For LiZnP (half-Heusler), a mean nearest-neighbour distance of 2.3677 Å is wanted, with a tolerance of 0.0050 Å. The pressure is changed from run to run, and the mean nearest-neighbour distance is calculated each time with r2SCAN in VASP. It should be kept in mind that runs are possible at 0, 3, 6, 9 and 12 GPa and at no other settings.

A value of 2.4693 Å is found in the first run, which is made at 0 GPa.
The result obtained so far is too high. This can be corrected by using the fact that pressure usually brings the atoms closer together. On that basis 3 GPa is chosen, giving 2.4367 Å.
A straight line through the last two runs reaches the target at about 9.3 GPa. The nearest setting available is 9 GPa, where 2.3851 Å is obtained.
From the last two runs, a straight line gives about 11.0 GPa for the target. The closest available setting, 12 GPa, is chosen, and 2.3644 Å is found.
The required accuracy has been reached, and the search is finished with four runs.